At which biaxial strain in the (0001) plane does the mean nearest-neighbour distance of HfZnCdGeO6 (R3) come to 2.0002 Å, within 0.0010 Å? I tried to answer this with PBE calculations in VASP 6.6.1. The settings available to me were limited to 0, +0.75, +1.5 and +2.25 %.

I started at 0 % and got 1.9854 Å. So far the value was too low. It is well established that stretching a crystal usually moves its atoms apart, so the next setting to try was +0.75 %, and it gave 1.9927 Å. Fitting a straight line to the last two runs points to about +1.52 %. The nearest setting, +1.5 %, gives 2.0001 Å. That result lies within the tolerance, so three runs were all it took.